### Matching a wanted substitution energy within point defects in crystals that contain gallium

Which of 16 point defects in crystals that contain gallium has a substitution energy of 2.669 eV, within 0.100 eV? We calculate the substitution energy one candidate at a time with PBEsol in VASP. The table below gives the distance to the site's neighbours of each candidate, taken from earlier calculations.

```
candidate,crystal structure,defect,mean distance to neighbours (Å)
AlGaSbAs,Pmm2,"Pb-doped, cell of 32 atoms",2.8302
Cr3Ga,Pm-3n,"Ge-doped, cell of 32 atoms",2.5351
AlGaInSb3,Pmm2,"Se-doped, cell of 24 atoms",2.5918
AlGaO3,R32,"Cl-doped, cell of 40 atoms",2.2637
GaIn2Sb3,P3m1,"Zn-doped, cell of 24 atoms",2.6113
Nb6AlGa,Pm-3,"Pb-doped, cell of 32 atoms",2.9625
GaInSbP,P3m1,"As-doped, cell of 32 atoms",2.5830
GaP,R-3m,"Si-doped, +0.75% biaxial strain in the (0001) plane, cell of 28 atoms",2.3533
AlGaIn2N4,P3m1,"Sn-doped, cell of 32 atoms",2.1332
GaIn2Te2Se,P3m1,"Ge-doped, cell of 24 atoms",2.8948
Al3GaO6,R3,"F-doped, cell of 40 atoms",2.1228
Ga2InN3,P3m1,"Mn-doped, cell of 36 atoms",1.9847
GaCuO2,P6_3/mmc,"Sn-doped, cell of 32 atoms",2.0984
AlGa2AsN2,P3m1,"Si-doped, cell of 24 atoms",2.2665
Ga5InP6,P3m1,"Ge-doped, cell of 36 atoms",2.4043
AlGa5N6,R3,"As-doped, cell of 48 atoms",2.2648
```

Previous results for point defects in crystals that contain gallium suggest that their substitution energy mostly falls as the distance to the site's neighbours rises, being lower where the distance to the site's neighbours is larger. This relation guided which candidates were tried.

1. For the first candidate, Si-doped AlGa2AsN2, the calculation gives 1.768 eV.
2. The result is below the target, so F-doped Al3GaO6, with a smaller distance to the site's neighbours of 2.1228 Å, is calculated next and gives 2.723 eV.

This crystal therefore meets the target of 2.669 eV, which completes the search after two runs.